**Searching among crystals of space group Cm that contain boron for a given formation energy**

The task is to find, among 11 crystals of space group Cm that contain boron, a crystal with a formation energy of -0.31 eV/atom, to within 0.03 eV/atom. Each candidate is calculated separately with SevenNet-0 in SevenNet.

Earlier calculations give the mean nearest-neighbour distance of each candidate. The table below lists these values.

| candidate | mean nearest-neighbour distance (Å) |
|---|---|
| Al4GaB3P8 | 2.13 |
| Al2Ga3BN6 | 1.81 |
| Al4GaB3As8 | 2.25 |
| Fe2CoPtB2 | 2.09 |
| Y2Al3BN6 | 1.84 |
| Al2B3P2N3 | 1.70 |
| Sc3MnBC3 | 1.90 |
| FeNi3B4 | 1.94 |
| Al4GaB3Sb8 | 2.43 |
| Sc3NiBC3 | 1.88 |
| In4BP5 | 2.34 |

A trend from earlier results guides the choice. Among crystals of space group Cm that contain boron, those whose mean nearest-neighbour distance is larger mostly have a formation energy that is higher. We begin with Al4GaB3As8. Its formation energy comes out as -0.12 eV/atom. Too high. To bring the value down, we move to a smaller mean nearest-neighbour distance. The next candidate is Al4GaB3P8 with 2.13 Å, and it gives -0.29 eV/atom. The result lies within the tolerance, so we have found the crystal we wanted after two runs.